Target: a formation energy of -0.98 eV/atom, within 0.10 eV/atom. The candidates are 11 crystals of space group Cmcm. We run PBE+U calculations in VASP, one crystal after another. We list the mean atomic mass of each candidate, which is already known.

| candidate | mean atomic mass (u) |
|---|---|
| Sr2Gd2Pd5P5 | 84.1 |
| CrTl2F5 | 69.5 |
| GdMg2Cd5 | 96.0 |
| GdAl10Ru2 | 48.4 |
| Ba2CaCr2O7 | 44.2 |
| Li2VOF4 | 19.6 |
| KNa2Mn2O4 | 28.8 |
| Ca2Mn2CdO7 | 34.5 |
| SrVGe2O7 | 36.0 |
| EuAu5Si3 | 135.7 |
| La3CoSnO8 | 55.6 |

Earlier results for crystals of space group Cmcm show a trend. Those with a higher mean atomic mass mostly have a higher formation energy. We use this to guide the choice.

The first candidate is EuAu5Si3. Its formation energy comes out as -0.26 eV/atom. Above target. The next choice is Sr2Gd2Pd5P5, with a lower mean atomic mass of 84.1 u. Its result is -1.03 eV/atom. This is the crystal the search was after. It took two runs to find it.